The minimum direct gap of TaVO5 (Pmn2_1) as a function of biaxial strain in the (010) plane

For TaVO5 (Pmn2_1) I wanted the biaxial strain in the (010) plane at which the minimum direct gap reaches 1.707 eV, within 0.009 eV. I searched for it with WC calculations in SIESTA. Runs can be done at -0.8, 0, +0.8 and +1.6 % and at no other setting.

I started at 0 %, which gave 1.761 eV.

The result lies above the target, but one run says nothing about the direction, so I added a run at +1.6 %. That gave 1.658 eV.

Drawing a straight line through the last two results, I expected the target near +0.84 %. The closest setting I could use was +0.8 %, which gave 1.702 eV.

Since this lies within the tolerance, no further runs were needed. The search took three runs in total.